The aim was to find, among 15 crystals that contain gallium, a crystal whose heat capacity at 300 K is 23.2 J/(K·mol of atoms) to within 0.3 J/(K·mol of atoms). Each candidate was calculated separately using PBEsol in VASP 6.6.1. Below, the candidates are listed with their mean atomic mass, known in advance.

```
candidate      structure  mean atomic mass (u)
Ca3Ga3GeSn2H3         R3                 53.54
GaAlSb2             P3m1                 85.06
GaIn3N4               Cm                 58.78
GaRh           CsCl type                 86.32
Sc3GaN4           I4/mmm                 32.58
Al3GaO6               R3                 24.67
AlGaHgS4             I-4                 60.79
LiGa2Pd          Heusler                 63.20
LiGaS2             I-42d                 35.20
AlGa3P4            P-43m                 45.01
Ga4PN3             P-43m                 43.99
Ga2PN               P3m1                 46.11
Ga3AlAs4             R3m                 66.98
Ga3InP4            P-4m2                 55.99
GaHO2             Pmn2_1                 25.68
```

For crystals that contain gallium, previous results indicate that the mean atomic mass and the heat capacity at 300 K tend to rise together: where the mean atomic mass is higher, the heat capacity at 300 K is mostly higher as well. This informs the order of candidates. The first candidate is GaRh, with a calculated heat capacity at 300 K of 24.4 J/(K·mol of atoms). The value is too high. Moving to a lower mean atomic mass, the next candidate was GaAlSb2, with 85.06 u, and it gave 23.3 J/(K·mol of atoms). That matches the target of 23.2 J/(K·mol of atoms), so this crystal is the one looked for.